# Finding a crystal with a required Young's modulus among crystals that contain sulfur

This section shows how to search a set of 10 crystals that contain sulfur for a Young's modulus of 47.66 GPa, within 1.00 GPa. The Young's modulus of each candidate is calculated in turn with PET-MAD-S 1.6+D3(BJ) in UPET 0.3.1.

The table below lists the mean nearest-neighbour distance of each candidate, as known from earlier calculations.

```
candidate,mean nearest-neighbour distance (Å)
Ga4Te2SeS (P3m1),2.48
Ga2CdS4 (spinel),2.46
AlCuTeS (P-4),2.39
MgHgS2 (P-4m2),2.47
Zn2GeSnS6 (R3),2.39
TiSn2Se2S4 (P-3m1),2.56
GeSeS (C2/m),2.44
ZrPtS4 (P2/m),2.44
AlGa2In3Se3S3 (Cm),2.48
Al2Cu2SeS3 (C2),2.28
```

For crystals that contain sulfur, earlier results suggest a simple rule: where the mean nearest-neighbour distance is larger, the Young's modulus is mostly lower. We let this rule guide the search.

To begin with, we calculate ZrPtS4 and find a Young's modulus of 60.54 GPa.

Since the value is too high, the next candidate should have a larger mean nearest-neighbour distance. We take Ga4Te2SeS (2.48 Å) and find 47.31 GPa.

This crystal therefore meets the target of 47.66 GPa, and the search is complete. It took two runs.